### Tuning the volume per atom of La2ScAlO6 (I4/m) by biaxial strain in the (001) plane

At which biaxial strain in the (001) plane does the volume per atom of La2ScAlO6 (I4/m) come to 11.727 Å³, within 0.020 Å³? We answer this with calculations using PBEsol in VASP 6.6.1. Only the settings -0.8, 0, +0.8 and +1.6 % were available for the calculations.

The first run, at 0 %, gives 11.850 Å³. The value so far is too high. Since stretching a crystal usually gives it more volume, the next setting should lie on the side that corrects this, so we try −0.8 %, which gives 11.723 Å³. That meets the target: at −0.8 % the value is 11.723 Å³, after two runs in total.